Which strain along [1-100] under uniaxial stress gives WMo3SeS7 (P3m1) a minimum direct gap of 1.32 eV, within 0.01 eV? Runs with PBE+D3(BJ) in VASP settle it. Runs are possible only at the following settings: -4.5, -3, -1.5 and 0 %.

Starting at 0 % gives 1.24 eV. Starting at the extreme setting left a value that is too low. Every remaining setting lies on one side. The next run uses -1.5 % and gives 1.32 eV. This is within the tolerance of the target, so the search ends.